## Screening crystals that contain gallium for a prescribed band gap

To identify which of 11 crystals that contain gallium has a band gap of 1.45 eV within 0.06 eV, we compute the band gap of individual candidates sequentially with PBEsol+D3 in GPAW. Prior to these calculations, all structures had been relaxed using r2SCAN.

For every candidate, the mean atomic mass is available beforehand and is summarized in the table.

| candidate | structure | mean atomic mass (u) |
|---|---|---|
| Al2Ga3In5Sb10 | Pm | 102.74 |
| GaAs | zinc blende | 72.32 |
| AlGaIn4As6 | Cm | 83.79 |
| Ga3As2N | Cmc2_1 | 62.17 |
| AgGaS2 | P3m1 | 60.43 |
| AlGaIn2BSb5 | C2 | 94.60 |
| AlGa3P4 | Cm | 45.01 |
| Na2AlGaF8 | Amm2 | 24.56 |
| AlGaIn4P6 | Cm | 61.82 |
| AlGaIn4Sb6 | Cm | 107.21 |
| Ga2SbP | R3m | 73.05 |

Earlier results for crystals that contain gallium show that those with a higher mean atomic mass mostly have a smaller band gap. This tendency guides the choice of candidates. The initial candidate, Ga2SbP, returns a band gap of 0.00 eV. The result being too low, the search proceeds to AlGa3P4, whose mean atomic mass of 45.01 u is lower. It returns 1.41 eV. This identifies the crystal sought, and no further candidates need to be examined.